### Which pressure gives Cs2CuAsBr6 (P4/mmm) the wanted density

Using VASP 6.6.1 with PBEsol, we vary the pressure for Cs2CuAsBr6 (P4/mmm) until its density comes to 5.70 g/cm³, within 0.04 g/cm³. We can run the calculation at 0, 1.5, 3 and 6 GPa, but not at any other setting.

The search begins at 0 GPa, which gives 4.95 g/cm³. Setting 3 GPa is tried next and gives 5.36 g/cm³. The choice follows from the last result being too low, since pressure raises the density. Drawing a straight line through the last two points gives about 5.5 GPa. The nearest setting we can use, 6 GPa, yields 5.67 g/cm³. With this, the target is met and the search is complete.